### Share of S replaced by Se required for a given maximum zone-centre vibration frequency of CaS (rock salt)

Question: at which share of S replaced by Se does the maximum zone-centre vibration frequency of CaS (rock salt) reach 213.76 cm⁻¹, within 3.00 cm⁻¹? Calculations with PBEsol in Quantum ESPRESSO are used to answer it. Runs are possible only at the following settings: 0, 25, 50, 75 and 100 %.

Starting point: 25 %, with a result of 237.76 cm⁻¹. Above target. To find the direction, the next run is made at 0 %, which gives 254.76 cm⁻¹. The last two runs define a straight line that meets the target at about 60 %. At 50 %, the nearest setting available, the result is 224.64 cm⁻¹. A straight line through the last two runs reaches the target at about 68 %. The nearest available setting is 75 %, which gives 211.68 cm⁻¹. With this result inside the tolerance of the target, the search is complete.

For reference, the runs described above are listed below in order of execution.

| share replaced (%) | max. vibration at Γ (cm⁻¹) |
|---|---|
| 25 | 237.76 |
| 0 | 254.76 |
| 50 | 224.64 |
| 75 | 211.68 |